Finding the strain along [100] under uniaxial stress at which ZrHfTi2O8 (Cmm2) reaches a target volume per atom

Calculations with PET-MAD-S 1.6 in UPET 0.3.1 are used to determine the strain along [100] under uniaxial stress at which the volume per atom of ZrHfTi2O8 (Cmm2) equals 11.623 Å³, within a tolerance of 0.009 Å³. Only the settings -1, -0.5, 0, +0.5 and +1 % can be used in the calculations.

A first calculation is made at 0 %. The result is 11.535 Å³. It is known that stretching a crystal usually gives it more volume. With the present value too low, the search therefore continues with +0.5 %, and the result is 11.579 Å³. From the last two runs, a linear estimate gives about +1.00 %. The next run is made at +1 %, the setting closest to it, with the result 11.623 Å³. Since this is within the tolerance, the search is complete.